Which pressure brings LaVO4 (I4_1/amd) to the wanted mean nearest-neighbour distance

The question was at which pressure the mean nearest-neighbour distance of LaVO4 (I4_1/amd) reaches 1.812 Å, within 0.001 Å. I answered it with LDA calculations in CP2K. For the setting itself, the options are limited to 0, 1.5, 3 and 4.5 GPa.

Starting at 0 GPa, the calculation gave 1.825 Å. With the current value too high, and given that pressure usually brings the atoms closer together, the sensible next step was 1.5 GPa. It produced 1.821 Å.

A linear estimate from the last two runs gives about 4.9 GPa. Running at 4.5 GPa, the nearest setting available, gave 1.812 Å. This lands close enough to the target of 1.812 Å, and the search ended after three runs.